Finding the strain along [100] under uniaxial stress that gives SrRuO3 (I4/mcm) a desired uniaxial stress

Calculations with r2SCAN in VASP 6.6.1 are used to determine the strain along [100] under uniaxial stress at which SrRuO3 (I4/mcm) reaches a uniaxial stress of 4.849 GPa, allowing a deviation of 0.500 GPa. Calculations are available only at -2.4, -1.2, +1.2 and +2.4 %, so the answer can be given only in terms of these settings.

At +1.2 %, the initial run produces 2.387 GPa.

It is established that more stretching needs more tensile stress. As the value found up to this point is too low, the search continued at +2.4 %, where the calculation gave 4.718 GPa. With this value inside the tolerance, the search is complete, having taken two runs in total.